The question was which of 14 crystals of space group Cm would reach a volume per atom of 17.148 Å³, to within 0.500 Å³. To answer it, the volume per atom was calculated for one candidate after another with PBEsol, using VASP 6.6.1.

Before the search began, the mean atomic mass of each candidate was known. It is given below.

```json
[
  {"candidate": "GaAuHg2Se3S", "mean atomic mass (u)": 117.11},
  {"candidate": "Al3Ga2AsP4", "mean atomic mass (u)": 41.92},
  {"candidate": "ZrTi3Si8", "mean atomic mass (u)": 38.29},
  {"candidate": "Mg3CdSe2S2", "mean atomic mass (u)": 50.92},
  {"candidate": "Al7SbAs2P4", "mean atomic mass (u)": 41.74},
  {"candidate": "Sn4TeSe2S5", "mean atomic mass (u)": 76.72},
  {"candidate": "Ga4P3F3", "mean atomic mass (u)": 42.88},
  {"candidate": "TaNb3As4", "mean atomic mass (u)": 94.92},
  {"candidate": "HfTaSi3Ge", "mean atomic mass (u)": 86.05},
  {"candidate": "GaInSbP", "mean atomic mass (u)": 84.32},
  {"candidate": "Zn4CdTe5", "mean atomic mass (u)": 101.19},
  {"candidate": "Cu2SnS3", "mean atomic mass (u)": 57.00},
  {"candidate": "GeSnSeS", "mean atomic mass (u)": 75.59},
  {"candidate": "YSc3InN5", "mean atomic mass (u)": 40.86}
]
```

Among crystals of space group Cm, a higher mean atomic mass had mostly come with a larger volume per atom in earlier results, so this trend was followed when picking candidates.

I started with HfTaSi3Ge, which gave 15.647 Å³. Because the result was too low, the search turned to a higher mean atomic mass. TaNb3As4, with a mean atomic mass of 94.92 u, gave 17.148 Å³. This crystal was therefore the one sought, found after two runs.